## The strain normal to the plane of AlGa6SbAs6 (Cm) as a function of biaxial strain in the (001) plane

The question here is which biaxial strain in the (001) plane gives AlGa6SbAs6 (Cm) a strain normal to the plane of 0.7 %, within 0.1 %, and we settled it with GFN1-xTB calculations in tblite. Calculations are available only at -1.6, -0.8, +0.8 and +1.6 %, so the answer is limited to these settings.

A first calculation at -1.6 % yields 1.5 %. Given that a crystal that is stretched in a plane usually gets thinner across it, a value that is too high points toward -0.8 %, and the run there gave 0.7 %. The target is reached at -0.8 %, with a value of 0.7 %, after two runs.